Which of 9 crystals that contain nitrogen has a band gap of 2.56 eV within 0.05 eV? To answer this, the band gap was calculated candidate by candidate using PBEsol in VASP 6.6.1.

The candidates and their known values of mean atomic mass are given in the table below.

```
candidate,mean atomic mass (u)
Hf3Sn3N8 (R3),71.69
Al2GaN3 (I4/mmm),27.62
Ta2VN3 (Immm),75.81
YScAlInN4 (Pm),41.46
ScZnAlSnN4 (Pm),39.01
Nb2MoCN2 (P-6m2),53.63
NaAsNCl (R3m),36.84
TiTa2N3 (Amm2),75.30
TaCrRu2N4 (P3m1),61.39
```

Within crystals that contain nitrogen, earlier results link a higher mean atomic mass to a smaller band gap in most cases. The candidates were chosen on this basis.

Starting with NaAsNCl, the band gap comes out as 1.14 eV. Too low. Moving to a lower mean atomic mass, the next candidate is Al2GaN3 (27.62 u), which yields 2.54 eV. The result matches the target of 2.56 eV within the tolerance, so this is the crystal sought.